### Screening films that contain tellurium for a target ionisation energy

One at a time, candidates from 16 films that contain tellurium are calculated with HSE06 in VASP, until one shows an ionisation energy of 5.15 eV within 0.05 eV. The calculations start from structures that had already been relaxed with LDA.

The following values of band gap come from earlier calculations on the candidates.

```
candidate             crystal structure                    film  band gap (eV)
Bi3SbTe5Se(010)                      Cm                   8.6 Å           0.78
Y2Ni2SiTe(11-20)                    R3m                   8.6 Å           0.41
ZnTe(110)                   zinc blende                   8.5 Å           2.78
Cd2TeS(11-20)                      P3m1                   8.6 Å           2.47
InCuTe2(110)                      I-42d                   8.7 Å           1.56
Sc2GeTe2Se2(100)                   Imm2                   5.6 Å           1.11
ScIn3Te2Se2(100)                      –  8 Å, Se at the surface           1.22
CdHgTeS(11-20)                     P3m1                   8.7 Å           1.92
Ge2SnTe2Se(11-20)                  P3m1                   6.2 Å           0.61
ScIn3Te4(100)                     I-42m                  12.4 Å           0.73
ScIn3Te2S2(100)                       –   8 Å, S at the surface           1.29
Zn5Be15Te2S18(11-20)                  –  9 Å, Te at the surface           3.33
CdTe(110)                   zinc blende                   6.8 Å           2.29
Ge5Te4S(010)                         Cm                   4.1 Å           0.90
HgZnTe2(11-20)                      R3m                   8.8 Å           1.90
Cd3Te2Se(11-20)                    P3m1                   8.9 Å           2.27
```

In earlier results for films that contain tellurium, band gap and ionisation energy have mostly risen together, a larger band gap going with a higher ionisation energy. This helps decide which candidate to try.

The calculation for CdTe(110), the first candidate, gives 5.68 eV. To bring the value down, a crystal with a smaller band gap is chosen: InCuTe2(110), at 1.56 eV. It gives 5.13 eV. That matches the target of 5.15 eV, and the search stops with this crystal.